The question here is simple: which thickness of a film with (100) faces gives FeCo2Ni2 (C2/m) a maximum atomic spin moment of 2.663 μB, to within 0.005 μB? We answer it step by step with PBEsol calculations in VASP 6.6.1. Each calculation has to use one of the settings listed here: 3.5, 7.1, 10.6 and 14.2 Å.

A first run at 3.5 Å returns 2.745 μB.

Our first run sat at one end of the range of settings, and the value it gave was too high. The only way forward is towards the other end, so we try 7.1 Å next and obtain 2.663 μB.

This is within the tolerance, so the search ends here.